## Tuning the lattice parameter c of Y2Sc2In3N7 (Imm2) by share of In replaced by Ga

We seek the share of In replaced by Ga for which the lattice parameter c of Y2Sc2In3N7 (Imm2) equals 23.106 Å within 0.050 Å. The calculations are done with PET-OMat-S using UPET 0.3.1. Only the settings 0, 33.3, 66.7 and 100 % were available for the runs.

We begin at 33.3 %. The result is 22.819 Å. The result is below the target. With only one point, the direction is unknown. A run at 0 % gives 23.096 Å. The tolerance is met, and the search stops after two runs.